Which of 11 crystals of four elements has a density of 12.24 g/cm³, within 0.30 g/cm³? To find out, the density is calculated with PET-OMat-S in UPET 0.3.1, one candidate at a time.

The mean atomic mass of all candidates is already available and is shown below.

| candidate | mean atomic mass (u) |
|---|---|
| Ga4SbAsP2 (Cm) | 67.2 |
| ZrHfRuN3 (P2_1/m) | 68.8 |
| NiAuSnBi (P3m1) | 145.8 |
| Zn2NiCuS8 (P-1) | 42.5 |
| KZrCuS3 (Cmcm) | 48.3 |
| Zn2Cd3Se2S3 (Cm) | 72.2 |
| Fe2CoCu3Pt2 (Pmm2) | 93.9 |
| LaCoCuSi2 (I-4m2) | 63.5 |
| Nb2GaAsS4 (P-3m1) | 57.3 |
| KScSn2O6 (Amm2) | 41.7 |
| Al2GaIn2N5 (C2) | 42.3 |

The choice is guided by a trend seen in earlier results for crystals of four elements: those with a higher mean atomic mass mostly have a higher density as well.

For KScSn2O6, the first crystal tried, the result is 5.01 g/cm³.

The value lies below the target. A higher mean atomic mass is needed, and Fe2CoCu3Pt2, with 93.9 u, gives 12.13 g/cm³.

This is within the tolerance of the target value, so this crystal is the answer.